## Tuning the strain normal to the plane of Sc2AlGaO6 (Cm) by biaxial strain in the (010) plane

Using PET-OMat-S in UPET, we look for the biaxial strain in the (010) plane at which the strain normal to the plane of Sc2AlGaO6 (Cm) comes to 1.370 %, with a tolerance of 0.100 %. For this question, the available settings are -2.4, -1.2, +1.2 and +2.4 %, and we cannot compute any values in between.

We begin with a run at +1.2 %, which gives −0.597 %. So far the result is too low. We know that a crystal that is stretched in a plane usually gets thinner across it. This points to −2.4 %, which yields 1.393 %. Since the value is within the tolerance, the search ends.